At which biaxial strain in the (001) plane does the maximum atomic spin moment of CrCuF4 (Cmmm) come to 2.933 μB, within 0.005 μB? This was answered with BLYP calculations in SIESTA. All structures were taken from prior relaxations with PBE. Runs were possible only at -2.4, -1.2, 0, +1.2 and +2.4 %.

At 0 %, the first run gave 2.921 μB. The value was below the target. With a single run the direction was unknown, so a second run followed at +2.4 %, giving 2.887 μB. A linear estimate from the last two runs put the target near -0.8 %. The run at -1.2 %, the closest setting available, gave 2.946 μB. No available setting satisfied the tolerance. The two neighbouring runs, -1.2 % and 0 %, enclosed 2.933 μB between them. The nearer result belonged to 0 % (2.921 μB), and linear interpolation indicated about -0.6 %.

The table below records every run from this study in the order it was carried out.

| strain (%) | max. spin moment of an atom (μB) |
|---|---|
| 0 | 2.921 |
| 2.4 | 2.887 |
| -1.2 | 2.946 |